An electron affinity of 4.72 eV, within 0.04 eV, is looked for among 10 films with (11-20) faces that contain arsenic. Candidates are calculated singly with LDA in VASP.

Values of band gap, known for each candidate from previous calculations, are summarised in the following table.

```
candidate	crystal structure	film	band gap (eV)
GaInBiAs(11-20)	P3m1	4.3 Å	1.3
AlB3As2P2(11-20)	R3m	8.5 Å	0.3
GaAlAs2(11-20)	R3m	6.0 Å	0.2
B3SbAsP(11-20)	P3m1	3.4 Å	1.2
Al3BAs4(11-20)	R3m	7.7 Å	0.8
BeSnAs2(11-20)	R3m	7.9 Å	0.3
In3AsP2(11-20)	P3m1	8.3 Å	1.1
AlGa4As3P2(11-20)	R3m	5.9 Å	0.2
In3As2N(11-20)	P3m1	8.0 Å	0.5
GaAl3As4(11-20)	R3m	10.0 Å	0.7
```

The candidates were chosen with the help of a trend seen in earlier results for films with (11-20) faces that contain arsenic: where the band gap is larger, the electron affinity is mostly smaller.

The first candidate is AlB3As2P2(11-20), for which 4.98 eV is obtained.

With the result above the target, In3As2N(11-20) is calculated next, as its band gap of 0.5 eV is larger. This yields 4.68 eV.

The search is complete at this point. The crystal sought is this one, found after two runs.